We want to know at which share of Sb replaced by As the longitudinal speed of sound of GaSb (zinc blende) comes to 4.6 km/s, allowing 0.1 km/s either way. PET-OMat-S calculations in UPET 0.3.1 will tell us. The available runs cover 0, 25, 50, 75 and 100 %, and no other settings.

The first run, at 25 %, gives 4.1 km/s. The result is too low, but a single run cannot tell us which way to move. A second run at 0 % gives 4.0 km/s. This step took us further from the target, so we go to the other side, to 75 %, and get 4.4 km/s. That moved toward the target, but not far enough. The next run is further on, at 100 %, and gives 4.7 km/s. That meets the target of 4.6 km/s within the tolerance, and the search ends. For exactly 4.6 km/s, interpolating between the runs gives a setting of about 91.7 %.